Task: find the thickness of a film with (110) faces that gave GaP (zinc blende) an ionisation energy of 5.327 eV, to within 0.003 eV. The calculations were done with PBE+D3(BJ) in GPAW. Only 3.8, 7.7, 11.5 and 15.4 Å were open to calculation, so the answer had to be chosen from among these values.

Starting at 11.5 Å, we found 5.336 eV.

As the first value was too high and its trend unknown, a second run was made at 3.8 Å, which gave 5.579 eV.

The result had moved away from the target, so 15.4 Å, on the opposite side, was tried next, with 5.328 eV as the result.

The value was within the tolerance of the target, which ended the search.